Using VASP with LAK, we calculate the minimum direct gap of 14 crystals of three elements one at a time, until one reaches 1.01 eV within 0.10 eV. Before these calculations, the structures were relaxed with a different method, r2SCAN. The following table shows the mean atomic mass for all candidates, taken as known.

| candidate | mean atomic mass (u) |
|---|---|
| TaNbO5 (P2/m) | 50.6 |
| K2GeBr6 (P2_1/c) | 70.0 |
| MgZn4S5 (R3m) | 44.6 |
| Si4GeSn (Cm) | 50.6 |
| BaCd2P2 (P-3m1) | 84.8 |
| SrMg2Sb2 (P-3m1) | 76.0 |
| Mg7SeS6 (Imm2) | 31.5 |
| AgGaS2 (Pmn2_1) | 60.4 |
| SiGe10Sn (Pm) | 72.8 |
| Zr3HfO8 (C222) | 48.3 |
| Pb2SeS (R-3m) | 131.4 |
| AlIn3N4 (Pm) | 53.4 |
| HfSi3C4 (P3m1) | 38.8 |
| ZrGe3O8 (Immm) | 36.4 |

Among crystals of three elements, a higher mean atomic mass has mostly gone together with a smaller minimum direct gap in earlier results. This helps us decide which candidate to try next.

We begin with SiGe10Sn, which gives 0.46 eV. Since the value is too low, the next candidate should have a lower mean atomic mass. We take AgGaS2, with 60.4 u, which gives 0.55 eV. This is too low, so we turn to a crystal with a lower mean atomic mass: TaNbO5, whose mean atomic mass is 50.6 u. It gives 2.37 eV. The last two results give a linear estimate. The target should lie at a mean atomic mass of about 57.9 u. Among those left, AlIn3N4 is closest at 53.4 u. It yields 1.06 eV. That matches the target of 1.01 eV, so this is the crystal we wanted, and the search is complete after four runs.